Choosing a crystal with a set Young's modulus from a group of crystals of space group I-42d

The question was which of 14 crystals of space group I-42d would reach a Young's modulus of 126.40 GPa, to within 7.00 GPa. To answer it, the Young's modulus was calculated for one candidate after another with MACE-MPA-0, using MACE 0.3.16.

The table below lists the mean nearest-neighbour distance of each candidate, taken from earlier calculations.

| candidate | mean nearest-neighbour distance (Å) |
|---|---|
| AgBO2 | 1.7454 |
| Al2TeC | 2.1825 |
| Si2SnC | 2.1165 |
| B2TeC | 1.8718 |
| BeCuO2 | 1.7366 |
| TiCdN2 | 2.0222 |
| MgTiN2 | 1.9809 |
| Ga2SiSe | 2.4376 |
| ZnCl2 | 2.3060 |
| BePbN2 | 1.8985 |
| AlAgO2 | 1.9450 |
| GaAgO2 | 2.0100 |
| SnS2 | 2.4275 |
| GeSe2 | 2.3983 |

Since earlier results for crystals of space group I-42d mostly paired a larger mean nearest-neighbour distance with a lower Young's modulus, this was used to decide which candidate to try.

The first candidate was SnS2, with a calculated Young's modulus of 18.38 GPa.

Because the result was too low, the search turned to a smaller mean nearest-neighbour distance. Si2SnC, with a mean nearest-neighbour distance of 2.1165 Å, gave 49.96 GPa.

To bring the value up, a candidate with a smaller mean nearest-neighbour distance was needed. The choice was BePbN2, at 1.8985 Å, and its result was 183.67 GPa.

A linear estimate from the last two results placed the target at a mean nearest-neighbour distance of about 1.9919 Å. The nearest candidate left was MgTiN2 (1.9809 Å), which gave 153.90 GPa.

From a straight line through the last two results, the target corresponded to a mean nearest-neighbour distance of about 2.0570 Å. Among the candidates left, TiCdN2 was nearest at 2.0222 Å. Its result was 127.05 GPa.

This was the crystal that was being looked for, so the search ended.